We want the biaxial strain in its plane at which Ga5InTe6 (single layer) has an electron affinity of 3.72 eV, to within 0.02 eV. The runs below use r2SCAN in VASP. For this question, the choice is limited to -2.4, -1.2, 0, +1.2 and +2.4 %, since those are the only settings at which runs are possible.

The first run, at 0 %, gives 3.51 eV.

Since the value is too low and one run says nothing about direction, we add a run at -2.4 %, which yields 3.40 eV.

That moved away from the target. We switch to the other side and run at +1.2 %, which gives 3.59 eV.

From a linear estimate through the last two points, the target should be reached at roughly +3.7 %. Running at the nearest setting, +2.4 %, gives 3.72 eV.

That meets the target within the tolerance, which ends the search after four runs.